At which strain along [0001] under uniaxial stress does the maximum atomic spin moment of BiFeO3 (R3c) reach 3.02 μB, give or take 0.01 μB? Calculations with PBE in the unnamed plane-wave code can answer that. Runs are possible at -1.6, -0.8, 0, +0.8 and +1.6 %, and at no other settings.

A first calculation at 0 % yields 3.05 μB. That is too high, and a single run does not show which way to go, so the next run is at +1.6 %. It gives 3.21 μB. The result moved away from the target, so we turn around and try −0.8 %, which gives 3.02 μB. With this result inside the tolerance, the search is complete after three runs.